Using rigid-ion Morse in LAMMPS 22 Jul 2025, I vary the strain along [11-20] under uniaxial stress until the volume per atom of MgSnO3 (R32) is 11.30 Å³ to within 0.01 Å³. I can only run the calculations at -2.4, -1.2, 0, +1.2 and +2.4 %.

Run 1 at 0 %: 11.36 Å³.
Result is too high. From physics, stretching a crystal usually gives it more volume. Next I ran −1.2 %, and it gave 11.30 Å³.
Good enough: the result is within tolerance, and I made two runs in total.